The aim here is to find the biaxial strain in the (100) plane at which the volume per atom of MgZnCl4 (C2/m) comes to 21.678 Å³, within 0.050 Å³. Each step is a PBE+D3(BJ) calculation run in the unnamed code. Since calculations could be done at -1.6, -0.8, 0, +0.8 and +1.6 % only, the question must be answered among these values.

The search opens with a run at -1.6 %, which gives 21.324 Å³. The value so far is too low. Since stretching a crystal usually gives it more volume, the next setting to try is -0.8 %, which gives 21.565 Å³.

The last step went the right way but not far enough, so we move on to 0 %. It gives 21.803 Å³. The results for the adjacent settings -0.8 % and 0 % straddle 21.678 Å³, and neither is close enough. Of the two, -0.8 % is nearer, giving 21.565 Å³. Drawing a straight line between the two results, one would expect to reach the target at about -0.42 %.